Target: a formation energy of −2.1726 eV/atom ± 0.0800 eV/atom. Candidates: 16 crystals of space group I4mm. Method: MACE-MPA-0, MACE, one candidate per run. The table below lists the mean nearest-neighbour distance of each candidate, taken from earlier calculations.

| candidate | mean nearest-neighbour distance (Å) |
|---|---|
| EuPtGe3 | 2.6498 |
| LaLuMgS4 | 2.4819 |
| HfTiCrN3 | 2.0505 |
| HfGaNi2As | 2.4519 |
| SrRhPbO4 | 2.1368 |
| HfTi2CN2 | 2.1000 |
| SrHfCuO4 | 2.0717 |
| Lu2AlGa2N5 | 2.0128 |
| TaSiGe | 2.7318 |
| Sr3HfTiO7 | 2.1489 |
| SnPb3O4 | 2.2855 |
| LaNiPtSi2 | 2.5258 |
| BaSrRuO4 | 2.1933 |
| ZrHfTiN3 | 2.1957 |
| BaGaNi2Si | 2.5405 |
| CaCuSnO4 | 2.0660 |

Earlier results for crystals of space group I4mm show that those with a larger mean nearest-neighbour distance mostly have a higher formation energy. This guides the choice of candidates.

The first candidate is SrHfCuO4, and its formation energy comes out at −2.5194 eV/atom. The result falls short of the target. The next candidate therefore has a larger mean nearest-neighbour distance: BaSrRuO4 (2.1933 Å), which gives −2.1691 eV/atom. This crystal meets the target of −2.1726 eV/atom, which concludes the search after two runs.